Using GLLB-SC in GPAW 26.7.0, we calculate the band gap of 16 crystals of space group Cm one by one until one reaches 1.14 eV within 0.20 eV. Relaxation of the structures was done earlier, with PBEsol. For guidance, the table gives the mean atomic mass of every candidate, already known.

```
candidate      mean atomic mass (u)
GeB12C2                       15.09
GaIn4AsP4                     72.78
Mg3ZnCd2Te6                   94.06
AlIn3As2P2                    72.90
Sn4Pb2TeSe2S3                105.91
Mg3CdO4                       31.17
GaAl3N4                       25.84
MgPb4SeS4                    106.03
Mg3Pb3Se2S4                   81.72
ZrTiN2O                       36.62
Al2Ga3AsP4                    46.20
Mg3Cd3Se2S4                   58.03
ZnCdSe2                       83.93
AlGaB2N4                      21.79
Ge2SnTe3                     107.80
Zn4CdTeS4                     62.98
```

Earlier results for crystals of space group Cm show that those with a higher mean atomic mass mostly have a smaller band gap. This guides the choice.

The first candidate is Al2Ga3AsP4, with a band gap of 2.47 eV. Since the value is too high, we pick GaIn4AsP4, whose mean atomic mass is higher at 72.78 u. The result is 1.16 eV. This crystal fits the target within tolerance, so the search stops here.